This search runs through 13 crystals that contain tungsten to find a formation energy of -0.18 eV/atom, allowing 0.02 eV/atom. Calculations with PET-OMat-S in UPET 0.3.1 are done for one crystal at a time.

Values of the mean nearest-neighbour distance from earlier calculations are given below for all candidates.

```json
[
  {"candidate": "Ni2W3", "structure": "Immm", "mean nearest-neighbour distance (Å)": 2.623},
  {"candidate": "ZrW3N4", "structure": "C2/m", "mean nearest-neighbour distance (Å)": 2.121},
  {"candidate": "NbWMo", "structure": "Fmm2", "mean nearest-neighbour distance (Å)": 2.738},
  {"candidate": "ZrWSi2Ge2", "structure": "C2", "mean nearest-neighbour distance (Å)": 2.624},
  {"candidate": "WP2", "structure": "Cmc2_1", "mean nearest-neighbour distance (Å)": 2.285},
  {"candidate": "Ti2AlW", "structure": "P4/mmm", "mean nearest-neighbour distance (Å)": 2.747},
  {"candidate": "Ta4WCN4", "structure": "P3m1", "mean nearest-neighbour distance (Å)": 2.211},
  {"candidate": "W3Mo", "structure": "Cmmm", "mean nearest-neighbour distance (Å)": 2.749},
  {"candidate": "TiWSi2", "structure": "R-3m", "mean nearest-neighbour distance (Å)": 2.520},
  {"candidate": "Ta7W", "structure": "P2/m", "mean nearest-neighbour distance (Å)": 2.823},
  {"candidate": "TiAlWMo", "structure": "P4mm", "mean nearest-neighbour distance (Å)": 2.729},
  {"candidate": "Pt2Ir2WMo3", "structure": "Pmm2", "mean nearest-neighbour distance (Å)": 2.745},
  {"candidate": "WMoSi4", "structure": "P2", "mean nearest-neighbour distance (Å)": 2.567}
]
```

In earlier results for crystals that contain tungsten, the mean nearest-neighbour distance and the formation energy mostly rise together: a larger mean nearest-neighbour distance comes with a higher formation energy. The search uses this.

ZrWSi2Ge2 is calculated first and gives a formation energy of -0.27 eV/atom. The result falls short of the target. The next candidate should have a larger mean nearest-neighbour distance, and NbWMo, at 2.738 Å, is chosen. It yields -0.05 eV/atom. This is too high, so a crystal with a smaller mean nearest-neighbour distance is next: TiAlWMo, with 2.729 Å. It gives -0.19 eV/atom. This is the crystal sought. The search ends after three runs.